Screening crystals that contain tin for a target band gap

We have 11 crystals that contain tin and want the one whose band gap is 0.26 eV, give or take 0.04 eV. Each candidate is calculated separately with G0W0@PBE in VASP. The crystal structures were relaxed beforehand with rev-vdW-DF2, not with the method used for these values. For each candidate the mean atomic mass is already available:

<table>
<tr><th>candidate</th><th>structure</th><th>mean atomic mass (u)</th></tr>
<tr><td>SnS</td><td>Cmcm</td><td>75</td></tr>
<tr><td>Sn4TeSe2S</td><td>Pm</td><td>99</td></tr>
<tr><td>GeSnO2</td><td>P4mm</td><td>56</td></tr>
<tr><td>Ge3SnS4</td><td>Pm</td><td>58</td></tr>
<tr><td>Sn4SbAs3Te8S2</td><td>Cm</td><td>106</td></tr>
<tr><td>Sn3PbO4</td><td>Cm</td><td>78</td></tr>
<tr><td>SnC</td><td>P-6m2</td><td>65</td></tr>
<tr><td>SnSe</td><td>wurtzite</td><td>99</td></tr>
<tr><td>Sn2As2Te4S</td><td>P-3m1</td><td>103</td></tr>
<tr><td>Ge3SnTeSe2S</td><td>Pm</td><td>82</td></tr>
<tr><td>SnS</td><td>Pnma</td><td>75</td></tr>
</table>

For crystals that contain tin, previous results suggest that the mean atomic mass and the band gap tend to move in opposite directions. So a candidate with a higher mean atomic mass is likely to have a smaller band gap. First up is Sn4TeSe2S, with a band gap of 0.71 eV. Too high. A higher mean atomic mass should help, so Sn4SbAs3Te8S2 is next, with a mean atomic mass of 106 u, and it gives 0.21 eV. A linear estimate from the last two results suggests a mean atomic mass of about 105 u. Among those left, Sn2As2Te4S is closest with 103 u. Its result is 0.25 eV. So this crystal is the one, found after three runs.